Using PBE in VASP, we search for the biaxial strain in the (001) plane that gives AlGaO3 (Cm) a band gap of 3.079 eV, within 0.010 eV. Only the settings -3, -2, -1 and 0 % were available for the calculations.

We start at 0 %, which gives 2.918 eV. Because the starting setting was already at the edge of the range, a result that is too low leaves the search with only one direction to move in. Trying −2 % next gives 3.076 eV. That is close enough to the target of 3.079 eV, and the search stops after two runs.